The target is a band gap of 3.37 eV for Cs2CdS2O6 (R-3m), with an accepted deviation of 0.01 eV. The required pressure is found from a series of PBEsol calculations in VASP. Runs are restricted to the settings 0, 1.5, 3 and 6 GPa.

The first run is made at 0 GPa and gives 3.29 eV. The first run was made at the extreme setting of the range, and the value obtained there was too low. Only settings on one side remain, so 3 GPa is run next. It gives 3.44 eV. A straight line through the last two runs reaches the target at about 1.6 GPa. The nearest available setting, 1.5 GPa, is used next and gives 3.37 eV. This result is accepted as within the tolerance, and the search is concluded.